Calculations with MACE-MPA-0 in MACE serve to find the biaxial strain in the (001) plane at which the mean nearest-neighbour distance of NiCu2Ag3Sn2 (Pmm2) equals 2.703 Å within 0.001 Å. Runs could be performed at -2.25, -1.5, -0.75 and 0 % and at no other settings.

A first calculation at −1.5 % gives 2.714 Å.
The result is too high, and because stretching a crystal usually moves its atoms apart, the search moves to −2.25 %, where the value is 2.703 Å.
This falls within the tolerance, which concludes the search.